# Search over biaxial strain in the (0001) plane for a given static permittivity of MgZnO2 (R-3m)

The aim of this series of runs is to find the biaxial strain in the (0001) plane at which the static permittivity of MgZnO2 (R-3m) reaches 15.55, within 0.20. Each run is a PBEsol calculation in the unnamed plane-wave code. Because runs are possible only at -4.5, -3, -1.5 and 0 %, any setting outside this list lies beyond what the data set can address.

At 0 %, the starting point, the calculation yields 16.89.

The search began at one end of the settings, where the result turned out too high. Only one direction was left open after that, and the following run, at -1.5 %, gave 15.56. With this the search was complete, since the result is within the tolerance.